## A survey of lead-doped crystals for a prescribed substitution energy

Among 16 lead-doped crystals, a crystal is sought with a substitution energy of 1.650 eV, within a tolerance of 0.200 eV. The substitution energy of each candidate is calculated in turn with MACE-MPA-0, using MACE 0.3.16.

Previous calculations supply the following values of the distance to the site's neighbours for the candidates.

| candidate | crystal structure | defect | mean distance to neighbours (Å) |
|---|---|---|---|
| InTe | rock salt | Pb-doped, cell of 32 atoms | 3.2253 |
| InBi2SbTe6 | – | Pb-doped, sheet, cell of 20 atoms | 3.2615 |
| Ga2InN3 | P6_3mc | Pb-doped, cell of 36 atoms | 2.2155 |
| In2CuAgTe4 | I-4 | Pb-doped, cell of 32 atoms | 3.0636 |
| GaBN2 | P3m1 | Pb-doped, cell of 48 atoms | 2.1339 |
| AlN | rock salt | Pb-doped, cell of 54 atoms | 2.1753 |
| Ca4GeN4 | P2_1/c | Pb-doped, cell of 36 atoms | 2.1917 |
| ZrTiN2 | P4/mmm | Pb-doped, cell of 32 atoms | 2.4446 |
| YAlIn2N4 | Pm | Pb-doped, cell of 32 atoms | 2.4033 |
| PtIrMo6 | Pm-3 | Pb-doped, cell of 32 atoms | 2.8728 |
| TaAlB4 | Pmmm | Pb-doped, cell of 24 atoms | 2.6194 |
| Cu2ZnSnS4 | I-42m | Pb-doped, cell of 32 atoms | 2.7578 |
| InGaZnO4 | R3m | Pb-doped, cell of 28 atoms | 2.1741 |
| Al4C3 | R-3m | Pb-doped, cell of 28 atoms | 2.1433 |
| Al2In3Sb4As | Cm | Pb-doped, cell of 30 atoms | 2.9223 |
| GaInSeS | – | Pb-doped, sheet, cell of 36 atoms | 2.6706 |

Among lead-doped crystals, a larger distance to the site's neighbours has in earlier results mostly gone together with a lower substitution energy. The search draws on this tendency.

Pb-doped AlN is calculated first and gives 8.635 eV.

Being too high, this value points to a crystal with a larger distance to the site's neighbours. Pb-doped InBi2SbTe6, with 3.2615 Å, is calculated next and gives -0.018 eV.

Drawing a straight line through the two most recent results, the target corresponds to a distance to the site's neighbours of approximately 3.0521 Å. The closest remaining candidate is Pb-doped In2CuAgTe4, at 3.0636 Å, which gives 0.681 eV.

On a linear estimate, the target should be met at a distance to the site's neighbours near 2.7893 Å. Pb-doped Cu2ZnSnS4, with a distance to the site's neighbours of 2.7578 Å, is the nearest of the remaining crystals and gives 1.568 eV.

This crystal thus satisfies the criterion, and the search ends here.